# Setting the uniaxial stress of ZnPd (P4/mmm) by way of the strain along [001] under uniaxial stress

We look for the strain along [001] under uniaxial stress that brings the uniaxial stress of ZnPd (P4/mmm) to -1.15 GPa (tolerance 0.10 GPa), calculating with PBEsol in VASP. The choice is limited to -1.6, -0.8, +0.8 and +1.6 %. Settings in between can't be run.

The search begins at -0.8 %, with a result of -0.57 GPa. The value so far is too high. Since more stretching needs more tensile stress, the next setting to try is -1.6 %. It gives -1.20 GPa.

That matches -1.15 GPa within the tolerance, so no more runs are needed. If exactly -1.15 GPa is wanted, interpolation between runs points to about -1.537 %.